## Finding the pressure that gives a target density for SrCaRu2O6 (I-42m)

Calculations with PBEsol in VASP 6.6.1 were used to find the pressure at which the density of SrCaRu2O6 (I-42m) is 6.26 g/cm³, within 0.01 g/cm³. Only 0, 2.5, 5 and 7.5 GPa can be run, and nothing in between.

I began at 7.5 GPa and got 6.34 g/cm³. The last value is too high, and pressure raises the density. The next setting is therefore 5 GPa, with a result of 6.26 g/cm³. That is close enough to 6.26 g/cm³ to be within the tolerance, so no further runs are needed.